Which biaxial strain in the (001) plane gives ScInCu2O4 (C2/m) a minimum direct gap of 1.461 eV, to within 0.009 eV? Runs with PBEsol in Quantum ESPRESSO 7.5 settle the question. Before these calculations, another method, LDA, relaxed the structures. For this task, you pick your runs from -3, -2, -1 and 0 % and from nothing else.

A first calculation at 0 % gives 1.333 eV. The first value is too low, and the setting behind it already lies at the edge of the range. The remaining candidates all lie on one side, and -2 % comes next. It yields 1.459 eV. The value is within the tolerance, and the search ends after two runs.